The task is to set the pressure so that the density of AlCuPt (Imma) is 12.060 g/cm³, give or take 0.030 g/cm³. We use PBEsol calculations in VASP 6.6.1. Only the following settings are possible for the runs: 0, 2.5, 5 and 10 GPa.

We begin with a run at 0 GPa. It gives 11.895 g/cm³. The result was too low, so the setting had to change. From physics, pressure raises the density. This points to 5 GPa, which gave 12.212 g/cm³. A straight line through the last two runs reaches the target at about 2.6 GPa. The nearest setting we can use is 2.5 GPa. It gives 12.058 g/cm³. That is close enough to the target of 12.060 g/cm³. The search stops here.